The search ran over 13 crystals of space group Pmmm, looking for a density of 17.74 g/cm³ within 0.20 g/cm³. Candidates were calculated one after another with PBE in VASP 6.6.1. What we knew going in was the mean atomic mass of each candidate, shown below.

```
candidate    mean atomic mass (u)
Cr3GaB4                      33.6
SrMgHfTiO6                   43.4
SrMnSO                       47.7
HfTiNb2Si4                   65.6
CsGeI2Br                    107.8
ReW6Mo                      173.2
TiAlB4                       19.7
HfTi2VO8                     37.8
Cd2Co3Ni3C2                  60.2
VAlB4                        20.2
Al4CoNi2Ag                   49.0
V12AlSn3                     62.2
Fe2Ni5Cu                     58.6
```

We relied on a trend from earlier results for crystals of space group Pmmm: a higher mean atomic mass mostly came with a higher density.

Our first calculation was for SrMnSO and gave a density of 4.06 g/cm³. The value was too low. Next came ReW6Mo, a crystal with a higher mean atomic mass (173.2 u), and it gave 17.74 g/cm³. So this was the crystal we had been looking for.